Calculations with MACE-MPA-0+D3(BJ) in MACE were made, one candidate at a time, to find which of 9 crystals that contain magnesium had a formation energy of −1.17 eV/atom within 0.07 eV/atom.

Values of the mean nearest-neighbour distance from earlier calculations are given below for all candidates.

```
candidate    structure  mean nearest-neighbour distance (Å)
Mg3Zn2CdS6        P3m1                                 2.39
MgAl2SiO6        P-6m2                                 1.80
Mg2ZrSiO6         Pmm2                                 1.85
YMgGaO4           I4mm                                 1.94
SrMgHfTiO6       F-43m                                 2.12
MgSn3O4           P4mm                                 2.14
MgZn2GaInO6         Pm                                 1.98
MgGa2O4         spinel                                 1.98
MgHgTeSe           R3m                                 2.70
```

The candidates were ordered using earlier results for crystals that contain magnesium: in those, a larger mean nearest-neighbour distance mostly meant a higher formation energy.

The first candidate was MgZn2GaInO6, with a formation energy of −1.93 eV/atom.

Too low, so the search moved to a larger mean nearest-neighbour distance, choosing MgSn3O4 at 2.14 Å. It gave −1.72 eV/atom.

The result was too low. Next came Mg3Zn2CdS6, with a larger mean nearest-neighbour distance of 2.39 Å, which gave −1.13 eV/atom.

The crystal sought had been found, after three runs.